The question here is at which biaxial strain in the (0001) plane the mean nearest-neighbour distance of Cd2SeS (R3m) reaches 2.5660 Å, within 0.0010 Å. We answer it with PET-OMAD-S calculations in UPET. The available settings are limited to 0, +1, +2 and +3 %.

Our first try is at +1 %, which gives 2.5582 Å. Our current value is too low, and stretching a crystal usually moves its atoms apart. The search therefore moves to +3 %, which gives 2.5747 Å. A linear estimate from the last two runs points to about +1.9 %. The nearest setting we can use is +2 %, and it gives 2.5664 Å. The result falls within the tolerance, so the search is finished after three runs.